At what strain along [1-100] under uniaxial stress does the density of NiIr11 (P-6m2) come to 20.773 g/cm³, within 0.010 g/cm³? I answered this with SevenNet-l3i5 calculations in SevenNet 0.13.0. In practice, runs were possible at the following settings and no others: -1.2, 0, +1.2 and +2.4 %.

A first run was made at 0 %, and the result is 20.939 g/cm³.

It is known that stretching a crystal usually lowers its density. As the result up to this point was too high, this pointed towards +1.2 %, which gave 20.860 g/cm³.

A straight line through the last two runs reaches the target at about +2.5 %. The nearest available setting is +2.4 %, which gives 20.778 g/cm³.

The result is within the tolerance of the target, so the search finished after three runs.